At which biaxial strain in the (0001) plane does the minimum direct gap of AlGaIn2O6 (R3) come to 2.09 eV, within 0.02 eV? The search answers this with PBEsol calculations in VASP. Calculations are available only at 0, +1, +2 and +3 %.

The starting point is 0 %. There the value is 2.27 eV. A value that is too high came from the first run. That run used a setting at the end of the range. The remaining candidates all lie on one side. +1 % comes next. The result is 2.18 eV. The straight line through the last two points gives +2.0 %. The nearest possible setting is +2 %. There the value is 2.08 eV. The target of 2.09 eV is reached within the tolerance. The search ends after three runs.